# Finding the biaxial strain in the (0001) plane that gives Hf3VS8 (P-3m1) the maximum atomic spin moment we want

Our task is to find the biaxial strain in the (0001) plane at which Hf3VS8 (P-3m1) has a maximum atomic spin moment of 1.15 μB, within 0.01 μB. We shall do this by running rVV10 calculations in the unnamed plane-wave code. Runs are possible at -2, -1, 0, +1 and +2 %, and at no other settings in between or beyond these.

We begin at 0 %, which gives 1.10 μB.

We are below the target, and we cannot tell from one result which way to go. A run at -2 % gives 1.02 μB.

Fitting a straight line to the last two runs puts the target at about +1.2 %. Running at the nearest available setting, +1 %, we obtain 1.15 μB.

That is close enough to the target of 1.15 μB, and we can stop.

The runs discussed above are collected in the table below, in the order in which they were carried out.

<table>
<tr><th>strain (%)</th><th>max. spin moment of an atom (μB)</th></tr>
<tr><td>0</td><td>1.10</td></tr>
<tr><td>-2</td><td>1.02</td></tr>
<tr><td>1</td><td>1.15</td></tr>
</table>